# The biaxial strain in the (110) plane at which PtRh (P4/mmm) reaches the volume per atom I was after

My question here is simple: what biaxial strain in the (110) plane brings the volume per atom of PtRh (P4/mmm) to 14.52 Å³, give or take 0.02 Å³? To find out, I ran PBEsol calculations in GPAW 26.7.0. I could only run the calculations at -1.6, -0.8, 0, +0.8 and +1.6 %, so the answer has to come from those settings.

The first calculation, at -0.8 %, comes out at 14.23 Å³.

So far the value was too low. It is well established that stretching a crystal usually gives it more volume, so the next setting to try was 0 %, and it gave 14.33 Å³.

A straight line through the last two runs reaches the target at about +1.52 %. The nearest setting available is +1.6 %, and it gives 14.53 Å³.

That result lies within the tolerance, so three runs were all it took.

Laid out in one place, and in the order in which they were made, the runs look like this.

| strain (%) | volume per atom (Å³) |
|---|---|
| -0.8 | 14.23 |
| 0 | 14.33 |
| 1.6 | 14.53 |